### TiSiO4 (P2): the biaxial strain in the (100) plane that gives a chosen strain normal to the plane

For TiSiO4 (P2), the biaxial strain in the (100) plane is sought at which the strain normal to the plane equals 1.01 % to within 0.10 %. The runs use MACE-MPA-0 in MACE 0.3.16. Calculations can be done at -3, -1.5, +1.5 and +3 % and at no other setting.

The first value, obtained at +1.5 %, is −0.47 %.

It is known that a crystal that is stretched in a plane usually gets thinner across it. With the current value too low, the search continues at −1.5 %, which yields 0.47 %.

By a linear estimate from the last two runs, the target lies at about −3.2 %. The next run is at −3 %, the nearest available setting, and gives 0.99 %.

With this value the target of 1.01 % is met, and no further run is needed.